Screening crystals of space group Pm that contain silicon for a target density

Which of 12 crystals of space group Pm that contain silicon has a density of 6.99 g/cm³, within 0.30 g/cm³? We calculated the density with PBE in VASP, one candidate at a time.

For all candidates, the mean atomic mass is known in advance, as listed below.

| candidate | mean atomic mass (u) |
|---|---|
| WSiGe | 95 |
| Hf2NbNiSi4 | 78 |
| CoPt2IrSi4 | 94 |
| SiGe5P8 | 46 |
| HfCo2PdSi4 | 64 |
| Si7Ge | 34 |
| HfCo2PtSi4 | 75 |
| Ti3CoSi3Ge | 45 |
| ZrNbRu2Si2 | 74 |
| Zr4Pt3RuSi4 | 97 |
| Hf3Ta5Si8 | 104 |
| Ni3RuSi2Ge2 | 60 |

Earlier results establish a tendency within crystals of space group Pm that contain silicon: those with a higher mean atomic mass mostly have a higher density. The candidates were chosen with this in mind.

The first candidate, HfCo2PdSi4, gives a density of 7.69 g/cm³.

Since the result is too high, Ni3RuSi2Ge2, whose mean atomic mass is lower at 60 u, was calculated next, giving 7.43 g/cm³.

As the result exceeds the target, we turned to a crystal with a lower mean atomic mass, namely SiGe5P8 (46 u), which yields 3.26 g/cm³.

With the target set at 6.99 g/cm³, the search did not yield a matching crystal. The rule applied throughout, together with the results obtained, constrains the mean atomic mass of the wanted crystal to lie between 46 u and 60 u. None of the candidates not yet examined falls in this window, and the best approximation remains Ni3RuSi2Ge2, with 7.43 g/cm³.